Which of 13 crystals that contain tin reaches a mean nearest-neighbour distance of 2.1974 Å within 0.0200 Å? We answer this by calculating each candidate in turn with optB88-vdW in SIESTA 5.4.2.

The following table lists the mean atomic mass, known beforehand for every candidate.

| candidate | structure | mean atomic mass (u) |
|---|---|---|
| HfSnS4 | P2/m | 71 |
| Ca3SnO | Pm-3m | 51 |
| GeSn3Se4 | Pm | 93 |
| GeSnS2 | Cmc2_1 | 64 |
| Cd2SnPbP4 | I-4 | 84 |
| K2SnF6 | P-3 | 35 |
| SnO | Cmc2_1 | 67 |
| SnS | Pnma | 75 |
| ZnSnSe2 | Imma | 86 |
| Ge7SnTe8 | Cm | 103 |
| Sn4Se3S5 | Pm | 73 |
| CdCuSn2O4 | P4mm | 60 |
| TiSnAs2S2 | Imm2 | 63 |

The search draws on earlier results for crystals that contain tin, in which the mean nearest-neighbour distance is mostly larger where the mean atomic mass is higher.

1. The first candidate is Sn4Se3S5, and its mean nearest-neighbour distance comes out as 2.6805 Å.
2. The result exceeds the target. We therefore pick K2SnF6, whose mean atomic mass is lower at 35 u, and obtain 2.1839 Å.

With this result the search finds its crystal and stops after two runs.